Using FLEUR with PBEsol, runs at several values of the shear strain between [110] and [001] are made until the band gap of Ba2YNbO6 (Fm-3m) is within 0.009 eV of 2.867 eV. Runs are available only at the following settings: 0, +1.8, +3.6 and +5.4 %.

The search starts at 0 %, which gives 3.044 eV.

A first run at the edge of the range gave too high a value. There is nothing further out to try, so the search moves inward to +1.8 %, which yields 2.985 eV.

The last two runs, joined by a straight line, give an estimate of about +5.4 %. The next run therefore goes to +5.4 %, the nearest available setting, giving 2.861 eV.

That falls within the tolerance, which completes the search in three runs.